The goal: among 9 selenium vacancies in crystals that contain sulfur, find a defect formation energy of 1.830 eV. Within 0.050 eV is fine. The defect formation energy comes from PBEsol, run in GPAW 26.7.0, candidate by candidate.

Each candidate has a known outward shift of the neighbours from earlier calculations. They are listed below.

| candidate | crystal structure | defect | mean outward shift of neighbours (Å) |
|---|---|---|---|
| Mo4Se7S | – | Se vacancy (site 1 of 3), sheet, cell of 35 atoms | −0.021 |
| TiSeS | – | Se vacancy, sheet, cell of 35 atoms | 0.331 |
| Zn2HgSeS2 | P3m1 | Se vacancy (next to 1 Hg and 3 Zn), cell of 35 atoms | −0.227 |
| PtSeS | – | Se vacancy, sheet, cell of 35 atoms | −0.045 |
| Zn3SeS2 | I-4m2 | Se vacancy, −1.5% biaxial strain in the (001) plane, cell of 29 atoms | −0.239 |
| Cd3Se2S | P3m1 | Se vacancy (site 1 of 4), cell of 35 atoms | −0.522 |
| Ga2SeS | – | Se vacancy, sheet, cell of 31 atoms | −0.276 |
| Ge6TeSe2S3 | P3m1 | Se vacancy (site 1 of 2), cell of 35 atoms | −0.136 |
| Sn4Se3S5 | Cm | Se vacancy (site 2 of 3), cell of 23 atoms | 0.049 |

We look at earlier results for selenium vacancies in crystals that contain sulfur. Those with a larger outward shift of the neighbours mostly show a lower defect formation energy. So we choose with that in mind.

First candidate: the Se vacancy in Sn4Se3S5. Result: 1.260 eV.

The value is too low, so we move to a smaller outward shift of the neighbours. We take the Se vacancy in Ge6TeSe2S3 (−0.136 Å) and get 2.493 eV.

From the last two points, a straight line gives an outward shift of the neighbours of roughly −0.037 Å. The Se vacancy in PtSeS is closest among the rest, at −0.045 Å. We get 1.821 eV.

That is close enough to 1.830 eV. We are done after three runs.